# Picking a crystal with a given Young's modulus from crystals of space group Imm2

Which of these 11 crystals of space group Imm2 reaches a Young's modulus of 45 GPa (within 8 GPa)? We check one candidate after another with SevenNet-l3i5 calculations in SevenNet.

For each candidate, the volume per atom is already known from earlier calculations:

| candidate | volume per atom (Å³) |
|---|---|
| CrNiTe2 | 20.157 |
| AlGa2As3 | 23.813 |
| Al2Ga2InAs5 | 24.911 |
| SrRu2PbO6 | 12.667 |
| ZnCdHgSe3 | 28.045 |
| TiNbO4 | 18.561 |
| AlGa2P3 | 20.806 |
| AlGa2N3 | 11.357 |
| TiSiGeSnO8 | 10.209 |
| AlGa2Sb3 | 29.768 |
| Pd3Rh5W | 14.824 |

In earlier results for crystals of space group Imm2, the crystals with a lower Young's modulus were mostly the ones with a larger volume per atom, so we use the volume per atom to guide the search.

We start with Pd3Rh5W, which gives 194 GPa.

The result is above the target, so we move to a larger volume per atom and try Al2Ga2InAs5, at 24.911 Å³. It gives 75 GPa.

From the last two results, a straight line suggests a volume per atom of about 27.454 Å³. Among the remaining crystals, ZnCdHgSe3 with 28.045 Å³ is closest. It gives 42 GPa.

So this crystal matches within the tolerance, and the search stops here.